**A search for a wanted volume per atom among crystals of three elements**

There are 13 crystals of three elements to choose from. The aim is a volume per atom of 25.9 Å³, within 0.6 Å³. Candidates are calculated one after the other with PBE in VASP. The following table gives one known value per candidate, the mean atomic mass.

```
candidate                  mean atomic mass (u)
Ba3SbS2 (P6/mmm)                           99.6
RbMgH2 (P6_3/mmc)                          27.9
CaAs2O5 (P-6m2)                            33.7
PdWSe3 (cubic perovskite)                 105.4
Ga4Bi3P (P-43m)                           117.1
WSiB4 (F-43m)                              42.5
ScInS3 (P4mm)                              51.2
Dy3GaS2 (P-62m)                           103.6
ZrNbSe3 (P6/mmm)                           84.2
IrSi2Ge2 (P4bm)                            78.7
Li3SeF (P4mm)                              23.8
Sn5PbS6 (P4/mmm)                           82.8
In3Sb2As (I4/mmm)                         110.5
```

For crystals of three elements, earlier results link mean atomic mass and volume per atom. When the mean atomic mass is higher, the volume per atom is mostly larger as well. This guides the search. The first crystal tried is ZrNbSe3. The result is 31.9 Å³. The result is too high. The search moves to a lower mean atomic mass. The next candidate is ScInS3, at 51.2 u. It yields 25.7 Å³. This value is close enough to 25.9 Å³. The search is complete after two runs.